Suppose we need GaAs (zinc blende) with a maximum zone-centre phonon frequency without LO shift of 252.2 cm⁻¹, within 0.5 cm⁻¹. Which biaxial strain in the (001) plane achieves this? Calculations with PET-OMat-S in UPET 0.3.1 will tell. Calculations are available only at the following settings: -2.4, -1.6, -0.8 and 0 %.

We begin at −0.8 % and obtain 255.5 cm⁻¹. This is too high. With one point we cannot tell which way to go, so a second run is made at 0 %. It gives 251.9 cm⁻¹. That value lies close enough to the target of 252.2 cm⁻¹, and the search stops after two runs. Between the runs, an interpolation puts exactly 252.2 cm⁻¹ at roughly −0.067 %.